### Finding the biaxial strain in the (0001) plane that gives AlIn2SbAs2 (P3m1) a chosen mean nearest-neighbour distance

The aim is to find the biaxial strain in the (0001) plane that gives AlIn2SbAs2 (P3m1) a mean nearest-neighbour distance of 2.575 Å, to within 0.001 Å. Runs with PBEsol in VASP 6.6.1 settle the question. Runs are available only at the following settings: -1.6, -0.8, 0, +0.8 and +1.6 %.

A first run at 0 % yields 2.584 Å. At this point the value is too high. We know that stretching a crystal usually moves its atoms apart. Following that, the next choice is -0.8 %, and the result is 2.577 Å. The last step went the right way but not far enough, so the next run goes further, to -1.6 %. It gives 2.571 Å. Between -1.6 % and -0.8 % there is no available setting, and neither of them comes within the tolerance of the target. The target, 2.575 Å, still lies between their two results. The closer of the pair is -0.8 %, at 2.577 Å, and a straight-line estimate places the target at about -1.07 %.